Selecting from sodium-doped crystals by change in volume per atom

Among 9 sodium-doped crystals, one with a change in volume per atom of −0.577 % (tolerance 0.100 %) is sought. The change in volume per atom is calculated candidate by candidate using LDA in VASP. The candidates and their distance to the site's neighbours, taken from earlier calculations, are shown below.

| candidate | crystal structure | defect | mean distance to neighbours (Å) |
|---|---|---|---|
| SrAlAg2Sb | I4mm | Na-doped, cell of 25 atoms | 3.50 |
| CaMg3O8 | R-3 | Na-doped, cell of 48 atoms | 2.21 |
| MgO | rock salt | Na-doped, cell of 32 atoms | 2.19 |
| Mg6ZnCdSe8 | Cmmm | Na-doped, cell of 32 atoms | 2.81 |
| AgAuF4 | I4/mcm | Na-doped, cell of 24 atoms | 2.38 |
| KLaTi2O6 | P4/mmm | Na-doped, cell of 40 atoms | 2.78 |
| LiAlO2 | R-3m | Na-doped, cell of 64 atoms | 2.14 |
| TaNbVN3 | P3m1 | Na-doped, cell of 24 atoms | 2.25 |
| BaTiO3 | Amm2 | Na-doped, +1% biaxial strain in the (001) plane, cell of 30 atoms | 2.82 |

Earlier results for sodium-doped crystals show that those with a larger distance to the site's neighbours mostly have a smaller change in volume per atom, which guides the choice of candidate.

1. The search starts with Na-doped Mg6ZnCdSe8, which gives 0.726 %.
2. This is too high, so a crystal with a larger distance to the site's neighbours is tried next: Na-doped SrAlAg2Sb, whose distance to the site's neighbours is 3.50 Å. It gives −0.628 %.

With this result the crystal sought has been found, and the search ends.